This entry seeks, among 12 films that contain arsenic, one with an electron affinity of 3.7 eV, within 0.1 eV. The electron affinity is calculated for one candidate at a time with PBE+D3(BJ) in GPAW. All structures were first relaxed with PBEsol. The table lists the band gap for each candidate, known from earlier calculations.

```
candidate          crystal structure                    film  band gap (eV)
AlGa2As2P(11-20)                P3m1                   4.0 Å           1.78
AlGa4InAs2P4(010)                 Cm                  17.8 Å           0.82
Al2GaAs2P(11-20)                P3m1                   4.0 Å           1.89
In2SbAs(11-20)                   R3m                   4.5 Å           1.36
Al4AsP3(010)                      Cm                   9.8 Å           0.92
Si15As2N18(0001)                   –  7 Å, As at the surface           1.18
Cd2AsBr(11-20)                  P3m1                   8.3 Å           0.39
GaTlAsP(11-20)                   R3m                   4.1 Å           1.23
MgGeAs2(010)                  Pna2_1                  12.6 Å           1.09
Ga3SbAsP(11-20)                 P3m1                   6.1 Å           0.24
AlIn2SbAs2(11-20)               P3m1                   8.7 Å           0.99
Ga2SbAs(11-20)                   R3m                  10.4 Å           0.51
```

For films that contain arsenic, earlier results show that the electron affinity is mostly smaller where the band gap is larger. This rule guides which candidate comes next. The first candidate is Al4AsP3(010), with an electron affinity of 4.7 eV. With the result too high, AlGa2As2P(11-20) is chosen for its larger band gap of 1.78 eV. It returns 3.7 eV. The search ends here, since this crystal meets the target of 3.7 eV.